# Identification of a crystal with a specified density among crystals of space group Pm-3m

The following question is considered: which of 10 crystals of space group Pm-3m has a density of 2.72 g/cm³, within 0.20 g/cm³? The density is obtained with PBE in GPAW, one candidate after another. Values of the mean atomic mass, known beforehand for every candidate, are collected in the following table.

| candidate | mean atomic mass (u) |
|---|---|
| GePb3Se4 | 126 |
| Li3TlSe3 | 66 |
| Na3BrO | 33 |
| Na4BrCl3 | 35 |
| ScSn3N4 | 57 |
| Cd3SiO | 76 |
| Sn4SeS3 | 81 |
| CaLi2Si | 21 |
| Cr3AlN | 39 |
| Y4PN3 | 54 |

Earlier results for crystals of space group Pm-3m show that those with a higher mean atomic mass mostly have a higher density. This is used to guide the choice of candidates.

As the first candidate, ScSn3N4 is taken. Its density comes out as 6.89 g/cm³. Since the value exceeds the target, a candidate with a lower mean atomic mass is chosen, namely Na3BrO (33 u). The calculation yields 2.79 g/cm³. Since this value lies within the tolerance, the crystal is identified as the one that was sought, two runs having been made in all.